Question: which of 10 crystals that contain beryllium has a band gap of 4.5 eV, within 0.2 eV? The band gap is calculated with PBE+D3(BJ) in VASP, one candidate at a time.

The candidates and their mean nearest-neighbour distance, taken from earlier calculations:

```
candidate           mean nearest-neighbour distance (Å)
ZnBeTeSe (Pmm2)                                  2.4670
BeCdH2F2 (Cmmm)                                  1.5881
BeSnS2 (Cm)                                      2.1979
ZnBe3O4 (I-42m)                                  1.6967
BeCl2 (CdI2 type)                                2.2480
BeCl2 (fluorite)                                 2.5676
BeSO4 (F-43m)                                    1.4863
Be2PI (P3m1)                                     2.1783
BeCdSeS (P3m1)                                   2.2780
ZnBe2CdTe2Se2 (Cm)                               2.3674
```

Earlier results for crystals that contain beryllium show that those with a larger mean nearest-neighbour distance mostly have a smaller band gap. This guides the choice of candidates.

Be2PI is taken first. Result: 1.5 eV. The result is too low. ZnBe3O4, with a smaller mean nearest-neighbour distance of 1.6967 Å, follows and gives 4.4 eV. This is within the tolerance of the target, so this crystal is the one sought.